This section locates the biaxial strain in the (001) plane at which the calculated band gap of B6PN5 (Cm) equals 1.67 eV, within 0.06 eV. All runs use HSE06@PBE in GPAW. These calculations start from structures relaxed with PBE. Runs can be carried out only at -2.4, -1.2, 0, +1.2 and +2.4 %, with no intermediate settings.

At -1.2 %, the initial calculation yields 2.03 eV.
The value is too high. To learn which way to move, a second run at +1.2 % is made, giving 2.63 eV.
Linear estimation from the two latest runs gives about -2.6 %. The nearest available setting is -2.4 %, which returns 1.71 eV.
The search is complete after three runs, since this value matches the target within the tolerance.

All runs described above are listed below in the order performed.

| strain (%) | band gap (eV) |
|---|---|
| -1.2 | 2.03 |
| 1.2 | 2.63 |
| -2.4 | 1.71 |